You wanted to know what biaxial strain in the (001) plane brings the minimum direct gap of GaAgTeSe (Cc) to 1.20 eV, give or take 0.01 eV. I ran HSE06@PBE calculations in GPAW to find out. The crystal structures themselves come from an earlier relaxation with PBEsol. I should mention that I'm limited to -2.4, -1.2, 0, +1.2 and +2.4 %, and runs at any other setting aren't possible.

At 0 %, the starting point, the result was 1.14 eV. This falls short of the target. With only one point it is unclear in which direction to move, so the next run was at +1.2 %, which gave 1.12 eV. Drawing a straight line through the last two results gives about -3.6 % for the target. The closest setting I could use was -2.4 %, and there the result was 1.20 eV. That falls within the tolerance, so no further runs were needed.

For reference, here are all the runs described above, in the order I did them.

```
strain (%)  minimum direct gap (eV)
0                              1.14
1.2                            1.12
-2.4                           1.20
```